Below, the strain along [100] under uniaxial stress is varied for TaNO (C2/m) until its transverse strain lies within 0.050 % of -0.248 %. The calculations were done in VASP 6.6.1 with PBEsol. Keep in mind that runs exist for -1.6, -0.8, +0.8 and +1.6 % only.

At -0.8 %, the first run gives 0.247 %.

We know that a crystal that is stretched in one direction usually shrinks across it. With the value too high, the next run uses +1.6 % and gives -0.476 %.

Drawing a straight line through the last two results, we expect the target at about +0.84 %. The run at +0.8 %, the nearest setting we can use, gives -0.240 %.

The result lies within the tolerance, and no further runs are needed.

All runs mentioned above appear in the table below, listed in the order in which they were made.

```
strain (%),transverse strain (%)
-0.8,0.247
1.6,-0.476
0.8,-0.240
```